**Search among crystals of space group Cm that contain nitrogen for a target minimum direct gap**

Which of 10 crystals of space group Cm that contain nitrogen has a minimum direct gap of 2.8 eV, within 0.1 eV? The minimum direct gap is calculated with RPBE in SIESTA 5.4.2, one candidate at a time. Structures used here come from an earlier relaxation with PBEsol.

Known values of mean atomic mass for all candidates are as follows.

| candidate | mean atomic mass (u) |
|---|---|
| Sc2InBN4 | 34 |
| Al2Ga3InN6 | 38 |
| Ga2InBN4 | 40 |
| ScGa2B3N6 | 25 |
| Y3ScGa2N6 | 45 |
| AlGaInN3 | 42 |
| Sc5GaIn2N8 | 40 |
| Al2InBN4 | 29 |
| ScGa2In3N6 | 51 |
| Y3Sc2InN6 | 46 |

The choice is guided by earlier results for crystals of space group Cm that contain nitrogen: those with a higher mean atomic mass mostly have a smaller minimum direct gap.

For the first candidate, Ga2InBN4, the result is 1.4 eV.

Too low. Next comes ScGa2B3N6, whose mean atomic mass is lower at 25 u, and it gives 2.9 eV.

The search is complete, since this crystal's result is within the tolerance.